Finding the strain along [001] under uniaxial stress at which Zn2SiGeN4 (Pc) reaches the wanted transverse strain

The task is to find the strain along [001] under uniaxial stress giving Zn2SiGeN4 (Pc) a transverse strain of -0.28 %, to within 0.06 %. Runs are done with PBEsol in VASP 6.6.1. At present, runs can be done only at -2.4, -1.2, +1.2 and +2.4 %.

Starting at -2.4 % gives 0.61 %. It is known that a crystal that is stretched in one direction usually shrinks across it. With the value too high, the next setting is -1.2 %, and it gives 0.30 %. By a straight line through the last two points, the target lies near +1.0 %. At +1.2 %, the closest available, the result is -0.29 %. That lies within tolerance of the target of -0.28 %. The search ends after three runs.

Summary of all runs so far, in the order they were made:

| strain (%) | transverse strain (%) |
|---|---|
| -2.4 | 0.61 |
| -1.2 | 0.30 |
| 1.2 | -0.29 |